Determination of the biaxial strain in the (001) plane at which HgI (I4/mmm) attains a given band gap

Calculations with mBJ in VASP 6.6.1 are used to determine the biaxial strain in the (001) plane at which the band gap of HgI (I4/mmm) equals 2.16 eV, within 0.02 eV. Before the values were computed, the structures were relaxed with HSE06+D3. Calculations can be carried out at the following settings only: -3, -2, -1 and 0 %.

A starting value of 2.25 eV is obtained at 0 %. At the first setting, which lies at one end of those available, the value is too high. It follows that the next candidate is -2 %. This run gives 2.05 eV. The linear estimate from the last two runs is about -0.9 %. Since -1 % is the nearest available setting, it is chosen, and it gives 2.16 eV. The result agrees with the target within the tolerance, so the search is stopped after three runs.